# Finding the biaxial strain in the (0001) plane that gives ZrHfTi2S8 (P3m1) a chosen volume per atom

At which biaxial strain in the (0001) plane does the volume per atom of ZrHfTi2S8 (P3m1) reach 22.39 Å³, within 0.07 Å³? Calculations with optB88-vdW in CP2K 2026.2 answer this. The choice is limited to 0, +1.5, +3 and +4.5 %, since these are the only settings at which runs can be made.

The search starts at +1.5 %, with a result of 21.45 Å³.

It is known that stretching a crystal usually gives it more volume. As the value obtained so far is too low, the search moves to +4.5 %, and the result there is 22.34 Å³.

This is within the tolerance of the target, so the search ends after two runs.